YTaO4 (P2/c): finding the biaxial strain in the (100) plane that gives a chosen density

The task is to find the biaxial strain in the (100) plane that gives YTaO4 (P2/c) a density of 7.43 g/cm³, to within 0.01 g/cm³. The density is calculated with PBEsol in VASP. Calculations can be run only at the settings 0, +1, +2 and +3 %.

At 0 %, the calculation yields 7.63 g/cm³. The value so far is too high. It is known that stretching a crystal usually lowers its density. The next setting is therefore +2 %, on the side this points to. It gives 7.43 g/cm³. This value is close enough to the target of 7.43 g/cm³. No further run is needed.